Goal: among 13 crystals of the Cu3Au type, one with a lattice parameter a of 3.71 Å, within 0.01 Å. The lattice parameter a is calculated per candidate with MEAM in LAMMPS.

The following table gives the known mean atomic mass for each candidate.

```
candidate	mean atomic mass (u)
CoPt3	161.0
Zr3Cu	84.3
CuPt3	162.2
CoNi3	58.8
Ni3Pt	92.8
Fe3Pt	90.7
Fe3Ni	56.6
FeNi3	58.0
VPt3	159.0
MnNi3	57.8
Cu3Pt	96.4
AlNi3	50.8
Fe3Pd	68.5
```

Among crystals of the Cu3Au type, a higher mean atomic mass has mostly gone with a larger lattice parameter a in earlier results. The search uses this to choose candidates.

The search begins with Fe3Pt, which gives 3.69 Å.

Since the value is below the target, the next choice is Cu3Pt, whose mean atomic mass is higher at 96.4 u. The result is 3.71 Å.

The search ends with this crystal, which meets the target after two runs.